## Maximum atomic spin moment among films that contain iron

Among 12 films that contain iron, which has a maximum atomic spin moment of 2.67 μB, within 0.05 μB? We calculate the maximum atomic spin moment for one candidate after another with LDA in Quantum ESPRESSO.

Values of mean nearest-neighbour distance for the candidates, known from earlier calculations, are given in the table.

| candidate | crystal structure | film | mean nearest-neighbour distance (Å) |
|---|---|---|---|
| MnFe2Si(110) | Heusler | 7.7 Å | 2.32 |
| Fe3CoNiPd(010) | Amm2 | 7.1 Å | 2.41 |
| Fe2Ni(10-10) | – | 10 Å, Fe at the surface | 2.31 |
| FeNi3(111) | Cu3Au type | 8.0 Å | 2.39 |
| FeNi4(001) | Immm | 6.1 Å | 2.35 |
| Fe4Ni3Ru2(10-10) | – | 10 Å, Ru at the surface | 2.35 |
| VAlFeCo(110) | F-43m | 4.0 Å | 2.24 |
| Fe2Co(010) | Cmmm | 17.6 Å | 2.38 |
| FeCoNi(100) | Imm2 | 6.0 Å | 2.34 |
| FeB(001) | Pnma | 3.9 Å | 1.85 |
| Al2Fe4Ni3(10-10) | – | 10 Å, Al at the surface | 2.35 |
| FeNiB2(010) | Amm2 | 5.6 Å | 1.89 |

In earlier results for films that contain iron, crystals with a larger mean nearest-neighbour distance mostly have a larger maximum atomic spin moment. This rule, which applies to films that contain iron, directs the search.

A first calculation, for MnFe2Si(110), yields a maximum atomic spin moment of 2.21 μB. The result is below target, so a larger mean nearest-neighbour distance is called for. FeNi3(111) has 2.39 Å and comes out at 2.79 μB. A straight line through the last two results puts the target at a mean nearest-neighbour distance of about 2.38 Å. Of the remaining candidates, Fe2Co(010) comes nearest (2.38 Å). It gives 2.68 μB. The search therefore ends with this crystal.